### Reaching a chosen density in Si2GeN4 (P2_1/m) by adjusting the biaxial strain in the (001) plane

For Si2GeN4 (P2_1/m), the biaxial strain in the (001) plane giving a density of 3.945 g/cm³ within 0.007 g/cm³ is sought through LDA calculations in Quantum ESPRESSO. We considered exclusively the values -1, 0, +1 and +2 %.

The first run, at +1 %, gives 3.987 g/cm³.

The value so far is too high. Since stretching a crystal usually lowers its density, the next run uses +2 % and gives 3.940 g/cm³.

This lies within the tolerance of the target, so the search ends after two runs.